# The work function of BaSi2 (CdI2 type) as a function of thickness of a film with (11-20) faces, and where it hits the target

This search concerns BaSi2 (CdI2 type): which thickness of a film with (11-20) faces gives a work function of 3.202 eV, within 0.010 eV? Each run is a PBE calculation in VASP. Only the settings 6.1, 8.2, 10.2 and 12.2 Å are available, so the search is limited to these values.

The first run, at 12.2 Å, gives 2.986 eV. The value from the first run, made at the extreme setting, is too low. With only one direction left, we take 10.2 Å next. The result is 3.041 eV. The last step went the right way but not far enough, so we go further, to 6.1 Å. It gives 3.205 eV. The result matches the target within the tolerance, so we stop here.